Among 11 crystals that contain hafnium, one with a band gap of 1.68 eV within 0.20 eV is sought. The calculations use LDA in ABINIT, one candidate at a time. All structures come from an earlier relaxation with PBE.

For all candidates the mean atomic mass is known in advance, as the table shows.

```
candidate   structure  mean atomic mass (u)
Hf2Pd          I4/mmm                   154
HfPbO3            R3m                    87
HfTi2Pb3O9     P4/mmm                    69
HfN         rock salt                    96
ZrHfTiGeO8        I-4                    43
HfSnO4          P-4m2                    60
HfSiO4       I4_1/amd                    45
HfTaSi2Ge2         C2                    93
ZrHfO4          P-4m2                    56
Hf2SN2       P6_3/mmc                    83
HfGeO4             Pc                    53
```

Guiding the choice is a rule from earlier results for crystals that contain hafnium: as mean atomic mass rises, band gap mostly falls.

For the first candidate, ZrHfO4, the band gap comes out at 4.16 eV. Too high. Next is HfN, whose mean atomic mass of 96 u is higher, with a result of 0.00 eV. Next, Hf2SN2 is chosen, since its mean atomic mass of 83 u lies nearest to the 80 u given by a straight line through the last two results. It gives 0.82 eV. Joining the last two results by a straight line gives a mean atomic mass of about 69 u. HfTi2Pb3O9, with 69 u, is nearest among those left and yields 1.64 eV. That matches 1.68 eV closely enough, so the search stops after four runs.